# Which of the films with (010) faces has the wanted net spin moment per atom?

Exercise: which of 15 films with (010) faces has a net spin moment per atom of 1.35 μB, within 0.08 μB? The net spin moment per atom is calculated with PBEsol in VASP, one candidate at a time.

From earlier calculations, each candidate has a known density of states near the Fermi level. The table gives them.

| candidate | crystal structure | film | DOS within 0.2 eV of the Fermi level (states/eV per atom) |
|---|---|---|---|
| Fe3Ni(010) | Cmmm | 3.9 Å | 1.22 |
| TaCrN2(010) | Cm | 6.2 Å | 0.57 |
| CrFeAs2(010) | Pmc2_1 | 12.1 Å | 0.78 |
| Fe2SiGe(010) | Pmn2_1 | 5.5 Å | 0.77 |
| Fe3NiPdPt(010) | Amm2 | 7.4 Å | 0.92 |
| CoCu3Ag(010) | Imm2 | 5.4 Å | 0.90 |
| CrSb2(010) | Pnnm | 13.5 Å | 0.77 |
| Mn2CrFeAs4(010) | – | 12 Å, Fe at the surface | 0.72 |
| FeCoRu(010) | – | 8 Å, Ru at the surface | 1.32 |
| CoNiPt(010) | Imm2 | 8.9 Å | 1.29 |
| Fe3NiSi2(010) | Amm2 | 5.8 Å | 0.72 |
| Mn2GaB(010) | Pmn2_1 | 19.4 Å | 0.62 |
| Co2Ge(010) | Pnma | 7.6 Å | 1.11 |
| FeNi3B4(010) | Amm2 | 7.1 Å | 0.44 |
| Fe2Ni(010) | Immm | 5.1 Å | 1.18 |

For films with (010) faces, earlier results link the two properties: a higher density of states near the Fermi level mostly comes with a larger net spin moment per atom. This tells us which candidate to try. We start with CoNiPt(010). The result is 0.97 μB. The value falls short of the target. Next is FeCoRu(010), with a higher density of states near the Fermi level, namely 1.32 states/eV per atom. The calculation gives 1.39 μB. For FeCoRu(010) we get 1.39 μB. This is close enough to 1.35 μB. In total we made two runs.